Determination of the share of C replaced by B at which VWC2 (Pmm2) attains a given lattice parameter b

The lattice parameter b of VWC2 (Pmm2) is to be brought to 2.893 Å, with a tolerance of 0.001 Å, by varying the share of C replaced by B. All values are obtained from PBE calculations in VASP 6.6.1. It is assumed that runs are possible at 0, 6.25, 12.5 and 25 % and at no other settings.

First, the calculation is carried out at 0 %. The result is 2.880 Å. The value from the first run, made at a limiting setting, is too low. The search is thus confined to one side, and 6.25 % is tried next, giving 2.881 Å.

The target has been approached but not reached. Continuing in the same direction, 12.5 % is chosen, and 2.888 Å is obtained. A further step in the same direction is needed. At 25 %, the calculation gives 2.893 Å. The result agrees with the target within the tolerance, so the search is stopped after four runs.